Problem: at which biaxial strain in the (0001) plane does the in-plane stress of TaWSe2S2 (P3m1) reach 6.555 GPa, within 0.800 GPa? I answer this with PBE+D3(BJ) calculations in VASP. Runs are only possible at -3, -1.5, +1.5 and +3 %.

My first calculation is at −1.5 %, and the result is −3.942 GPa.

So far the value is too low. From physics, more stretching needs more tensile stress. I therefore continue with +1.5 %, and the result is 3.541 GPa.

A straight line through the last two runs reaches the target at about +2.7 %. The nearest available setting is +3 %, which gives 6.707 GPa.

The result lies within the tolerance, and I end the search.